I search for the biaxial strain in the (11-20) plane that brings the volume per atom of FeNiPt (P3m1) to 12.86 Å³ ± 0.02 Å³, calculating with PBEsol in VASP 6.6.1. The settings I can compute are limited to -0.8, 0, +0.8 and +1.6 %.

Run one, at 0 %: 12.60 Å³.

Result so far: too low. It is known that stretching a crystal usually gives it more volume, which points to +1.6 %. That run gives 12.85 Å³. It matches the target of 12.86 Å³ within the tolerance. Search complete.